Which of 10 films with (11-20) faces has an ionisation energy of 5.8 eV, within 0.1 eV? The ionisation energy is calculated for one candidate at a time with HSE06 in the unnamed code. The structures used here are those obtained from an earlier relaxation with r2SCAN.

The table below lists the band gap of each candidate, taken from previous calculations.

| candidate | crystal structure | film | band gap (eV) |
|---|---|---|---|
| AlGa2InSb4(11-20) | R3m | 11.0 Å | 1.1 |
| NaCoO2(11-20) | R-3m | 7.2 Å | 2.3 |
| Si5C3(11-20) | P3m1 | 6.3 Å | 0.2 |
| MgMoN2(11-20) | P6_3/mmc | 7.2 Å | 0.8 |
| AlGa4As5(11-20) | R3m | 8.0 Å | 1.7 |
| Sc2BiP(11-20) | P6_3/mmc | 3.8 Å | 1.4 |
| MgZn2Cd2Te5(11-20) | R3m | 4.5 Å | 3.1 |
| Al3InBAs5(11-20) | R3m | 3.9 Å | 2.1 |
| Al3GaP2N2(11-20) | P3m1 | 8.7 Å | 1.9 |
| AlGaIn3Sb5(11-20) | R3m | 9.0 Å | 1.3 |

In earlier results for films with (11-20) faces, the band gap and the ionisation energy mostly rise together, so that a larger band gap tends to accompany a higher ionisation energy. This informs the choice of candidate.

AlGa2InSb4(11-20) is calculated first. Its ionisation energy is 5.0 eV. Since the value falls short of the target, the next candidate has a larger band gap. This is Al3InBAs5(11-20) (2.1 eV), which yields 5.7 eV. This candidate satisfies the target within the tolerance, which completes the search after two runs.